Setting the biaxial strain in the (001) plane to reach a chosen density in InSb (rock salt)

For InSb (rock salt), we search for the biaxial strain in the (001) plane that brings the density to 6.91 g/cm³. A result within 0.01 g/cm³ counts as a match. The method is r2SCAN, and the program is VASP 6.6.1. Only the following settings are possible for the runs: 0, +0.5, +1 and +1.5 %.

The first run is at 0 %. It gives 6.96 g/cm³. It is known that stretching a crystal usually lowers its density. The current value is too high, so the next setting was +1 %. This run gave 6.86 g/cm³.

The last two runs give a linear estimate of about +0.50 %. The nearest available setting is +0.5 %. It gives 6.91 g/cm³. This is within the tolerance, and the search is finished.

Every run from the steps above appears in the table below, with the first run at the top.

```
strain (%),density (g/cm³)
0,6.96
1,6.86
0.5,6.91
```